Matching a desired density within a set of crystals of two elements

Among 13 crystals of two elements, one with a density of 4.0 g/cm³ (tolerance 0.5 g/cm³) is sought. Candidates are calculated one after the other with PBEsol in SIESTA 5.4.2. Known values of the mean atomic mass for the candidates are collected in this table.

```
candidate    structure  mean atomic mass (u)
Si4Ge             C2/m                  37.0
PdTe         rock salt                 117.0
CrRe2            P-3m1                 141.5
Ta2O5             C2/c                  63.1
Rh3Te4            C2/m                 117.0
Ta3Mo             P2/m                 159.7
La2Hg           I4/mmm                 159.5
CrNi4             I4/m                  57.4
BP            wurtzite                  20.9
LaAl2      cubic Laves                  64.3
MnAu         CsCl type                 126.0
TiSi2             Fddd                  34.7
TiTe         NiAs type                  87.7
```

Among crystals of two elements, a higher mean atomic mass has mostly gone together with a higher density in earlier results. The search uses this as a guide.

For CrNi4, the first crystal calculated, the result is 9.2 g/cm³.

Since the value is too high, the next candidate is BP, with a lower mean atomic mass of 20.9 u. Its result is 2.9 g/cm³.

From a linear estimate through the last two results, the target lies near a mean atomic mass of 27.3 u. The closest remaining candidate is TiSi2, at 34.7 u, which gives 4.2 g/cm³.

This is the crystal that was looked for, so the search ends here.